Search over strain along [0001] under uniaxial stress for AlGaIn2As4 (R3m): the volume per atom should come to 24.753 Å³ within 0.010 Å³. Calculations: LDA, VASP 6.6.1. The available settings are -2.25, -1.5, -0.75 and 0 %, and no runs can be made at other values.

Initial setting 0 % gives 24.853 Å³.

The last result is too high, and stretching a crystal usually gives it more volume. The next run therefore uses -0.75 % and gives 24.753 Å³. That lies close enough to the target of 24.753 Å³, and the search stops here after two runs.